Screening crystals that contain platinum for a target mean nearest-neighbour distance

Which of 14 crystals that contain platinum has a mean nearest-neighbour distance of 2.659 Å, within 0.010 Å? We calculate the mean nearest-neighbour distance one candidate at a time with GFN1-xTB in tblite. For all candidates, the mean atomic mass is available beforehand:

```json
[
  {"candidate": "PtRu7", "structure": "Fmm2", "mean atomic mass (u)": 113},
  {"candidate": "PtSe2", "structure": "Pa-3", "mean atomic mass (u)": 118},
  {"candidate": "PtW3S8", "structure": "P-6m2", "mean atomic mass (u)": 84},
  {"candidate": "Co3PtSi4", "structure": "Pm", "mean atomic mass (u)": 61},
  {"candidate": "PtRu11", "structure": "Pmm2", "mean atomic mass (u)": 109},
  {"candidate": "PtS", "structure": "P4_2/m", "mean atomic mass (u)": 114},
  {"candidate": "Pt2SeS", "structure": "P4/mmm", "mean atomic mass (u)": 125},
  {"candidate": "Pt7Sb", "structure": "Fm-3m", "mean atomic mass (u)": 186},
  {"candidate": "PtSe", "structure": "rock salt", "mean atomic mass (u)": 137},
  {"candidate": "Pt2Se3S", "structure": "C2/m", "mean atomic mass (u)": 110},
  {"candidate": "PdPt3Se8", "structure": "R-3", "mean atomic mass (u)": 110},
  {"candidate": "Pt5Se4", "structure": "P2_1/c", "mean atomic mass (u)": 143},
  {"candidate": "LiPt8", "structure": "I4/mmm", "mean atomic mass (u)": 174},
  {"candidate": "Pt3TeSe4S", "structure": "Cm", "mean atomic mass (u)": 118}
]
```

For crystals that contain platinum, a larger mean nearest-neighbour distance has mostly been found together with a higher mean atomic mass, and the selection relies on this.

For Pt2SeS, the first candidate, the mean nearest-neighbour distance comes out as 2.612 Å. To raise the result, the search moves to a higher mean atomic mass with PtSe (137 u), which gives 2.655 Å. PtSe gives 2.655 Å, which meets the target of 2.659 Å. In total, two runs were needed.